I sought the strain along [1-100] under uniaxial stress at which the transverse strain of AlGaInSb3 (P3m1) reaches -0.540 % within 0.050 %, using PET-MAD-S 1.6+D3(BJ) calculations in UPET. Calculations can be carried out only at the following settings: -2, -1, +1 and +2 %.

My first run used -1 % and gave a value of 0.288 %. The value obtained so far was too high. Since a crystal that is stretched in one direction usually shrinks across it, I chose +1 % as the next setting, which gave -0.256 %.

From a linear estimate through the last two points, the target should lie at roughly +2.0 %. I chose +2 % as the nearest available setting, which gave -0.512 %. This is close enough to -0.540 % to fall within the tolerance, so no further runs were needed.